This search goes through 9 crystals of two elements to find one whose Debye temperature is 677.91 K, within 10.00 K. Candidates are run one at a time with PBEsol in the unnamed code. For each candidate, the volume per atom is already available from earlier calculations. The values are as follows.

| candidate | structure | volume per atom (Å³) |
|---|---|---|
| Ta6C5 | C2/m | 11.80 |
| WB2 | P6_3/mmc | 9.06 |
| CdS | wurtzite | 24.71 |
| Ge7Sn | Cm | 24.25 |
| V5Ru | Cmmm | 12.90 |
| W5Mo3 | R32 | 15.81 |
| Ni4W | I4/m | 11.27 |
| MoSi2 | P6_222 | 13.22 |
| NbGe2 | I4/mmm | 15.97 |

To choose the next candidate, the workflow relies on earlier results for crystals of two elements: in these, a larger volume per atom mostly comes with a lower Debye temperature.

For the first candidate, Ge7Sn, the calculation gives 314.37 K. The result is below the target. We move to a crystal with a smaller volume per atom, Ni4W at 11.27 Å³, and obtain 442.66 K. Since the value is too low, we pick WB2, whose volume per atom is smaller at 9.06 Å³. The calculation gives 679.38 K. Its result is within the tolerance, so the search stops here with this crystal as the answer.